Target: a minimum direct gap of 2.37 eV for ZnS (wurtzite), within 0.02 eV. The setting varied is biaxial strain in the (11-20) plane, and each run uses AM05 in Elk. The crystal structures had been relaxed beforehand with PBEsol. Only the following settings can be calculated: -3, -1.5, 0, +1.5 and +3 %.

A first run at 0 % yields 2.29 eV.
This lies below the target, and one point gives no direction. A second run at +3 % returns 1.89 eV.
The last step increased the distance from the target. A run at −1.5 %, on the other side, gives 2.34 eV.
That moved towards the target but fell short. Going further, to −3 %, gives 2.38 eV.
The result is close enough to the target, and no further runs are needed.
For exactly 2.37 eV, interpolation between the runs gives a setting of about −2.63 %.